Which of these 8 point defects in crystals that contain lead has a change in volume per atom of -0.81 %, within 0.10 %? I calculated the change in volume per atom one candidate at a time with rev-vdW-DF2 in VASP 6.6.1.

Here is the distance to the site's neighbours for each candidate, taken from earlier calculations.

| candidate | crystal structure | defect | mean distance to neighbours (Å) |
|---|---|---|---|
| MgPb2O3 | P4mm | 16.7% As | 2.89 |
| PbS | P6_3mc | Cl-doped, cell of 36 atoms | 3.15 |
| MgPb3O4 | P4mm | Sb-doped, cell of 32 atoms | 2.09 |
| SnPbO2 | Imma | 12.5% Al | 1.84 |
| Sn5PbO6 | P4mm | 10% Bi | 2.24 |
| SnPbSeS | P3m1 | P-doped, cell of 36 atoms | 2.73 |
| ZnPbS2 | P6_3mc | Ag-doped, cell of 32 atoms | 2.41 |
| ZnSnPb2O5 | P3m1 | Cl-doped, cell of 36 atoms | 2.81 |

Earlier results for point defects in crystals that contain lead show that those with a larger distance to the site's neighbours mostly have a larger change in volume per atom as well. That guides which candidate to try.

1. The first run is for Sb-doped MgPb3O4: -3.01 %.
2. That's too low, so next is a crystal with a larger distance to the site's neighbours: Ag-doped ZnPbS2, at 2.41 Å. It gives -0.66 %.
3. A straight line through the last two results puts the target at a distance to the site's neighbours of about 2.39 Å. Among the remaining candidates, Sn5PbO6 with 10% Bi comes nearest, at 2.24 Å. It gives -2.65 %.

Nothing found after three runs. The goal was -0.81 %, and the results point to a distance to the site's neighbours somewhere between 2.24 Å and 2.41 Å. No candidate left to try sits in that range. The nearest value came from Ag-doped ZnPbS2, with -0.66 %.